Using the unnamed code with HSEsol, we calculate the band gap of one candidate at a time until one of the 9 crystals of space group C222 comes within 0.300 eV of 6.676 eV. The structures used here had already been relaxed with another method, PBEsol.

The table below lists the mean atomic mass of each candidate, which is already known.

| candidate | mean atomic mass (u) |
|---|---|
| Si2SnO6 | 30.10 |
| Mn2TeSe | 79.11 |
| Si2CO6 | 18.24 |
| ZrHfNb2O8 | 48.63 |
| ZrHfSi2O8 | 37.82 |
| Si4GeSnO12 | 27.54 |
| ZrHfMo2O8 | 49.13 |
| ZrHfGe2O8 | 45.25 |
| TiSi2O6 | 22.23 |

We can use what is known about crystals of space group C222. In earlier results, those with a higher mean atomic mass mostly had a smaller band gap, and we choose the next candidate accordingly.

For ZrHfGe2O8, our first candidate, the calculation gives 4.679 eV.

We fell short, so next comes Si2SnO6, whose mean atomic mass of 30.10 u is lower. Its result is 5.078 eV.

The result is below the target, so the next candidate should have a lower mean atomic mass. We take TiSi2O6, whose mean atomic mass is 22.23 u, and get 6.020 eV.

That is too low, so we turn to a crystal with a lower mean atomic mass: Si2CO6, with 18.24 u. It gives 7.774 eV.

After four runs, the search ends without a match. The results so far, together with the rule that guided the search, place the wanted crystal at a mean atomic mass between 18.24 u and 22.23 u, but none of the untried candidates falls in that range. The closest result was that of TiSi2O6, at 6.020 eV.